The aim was to find the biaxial strain in the (11-20) plane at which the in-plane stress of Li8HfO6 (R-3) reached −2.70 GPa, within 0.50 GPa. This was determined by calculations with PET-OMAD-S+D3(BJ) in UPET 0.3.1. Runs were possible only at the following settings: -2.4, -1.2, +1.2 and +2.4 %.

The search began at +2.4 %, where the result was 4.75 GPa.

The current value was too high, and because more stretching needs more tensile stress, the search turned to the side this implied. At −1.2 % the result was −2.65 GPa.

As this was within the tolerance, the search stopped at that point.